## Locating a target volume per atom within crystals of space group P-3m1 that contain rhodium

Among 11 crystals of space group P-3m1 that contain rhodium, one with a volume per atom of 12.6 Å³, within 0.2 Å³, is sought. The volume per atom is calculated for one candidate at a time at the PET-OMAD-S level with UPET. Known values of the mean atomic mass are given for all candidates in the following table.

```
candidate  mean atomic mass (u)
Sc3AuRh2                  89.61
Al3Co2Rh                  50.29
Cu2Rh                     76.67
Al3Rh2Ru                  64.64
BeAl2Rh3                  61.95
RhRu                     101.99
Al3CoRh2                  57.62
Be2AlRh3                  58.96
Sc3Au2Rh                 105.29
Sc3Rh2Ru                  73.63
Sc3RhRu2                  73.32
```

In previous results for crystals of space group P-3m1 that contain rhodium, the mean atomic mass and the volume per atom tend to rise together, so a higher mean atomic mass is taken to indicate a larger volume per atom when candidates are selected.

The first candidate, Sc3RhRu2, yields a volume per atom of 15.9 Å³. The value exceeds the target, so a candidate with a lower mean atomic mass is chosen. For Al3Co2Rh (50.29 u), 11.9 Å³ is obtained. Taking a straight line through the preceding two results, a mean atomic mass near 54.32 u is predicted. Among the remaining crystals, Al3CoRh2 (57.62 u) is nearest and yields 12.5 Å³. Al3CoRh2 meets the target of 12.6 Å³ with 12.5 Å³, after three runs.